MgCN2 (R-3m): finding the pressure that gives the wanted volume per atom

The question is at what pressure the volume per atom of MgCN2 (R-3m) reaches 10.80 Å³, to within 0.06 Å³. It is answered by calculations with r2SCAN in VASP. Runs can only be done at 0, 4, 8, 12 and 16 GPa. Nothing in between is available.

A first calculation at 16 GPa comes out at 9.54 Å³.

Current result too low. Physically, pressure lowers the volume per atom. That points towards 12 GPa, which returns 9.79 Å³.

The last two runs, joined by a straight line, point to roughly -4.2 GPa. Running at 0 GPa, the nearest available, gives 10.81 Å³.

This meets the target of 10.80 Å³ to within the tolerance, and the search ends.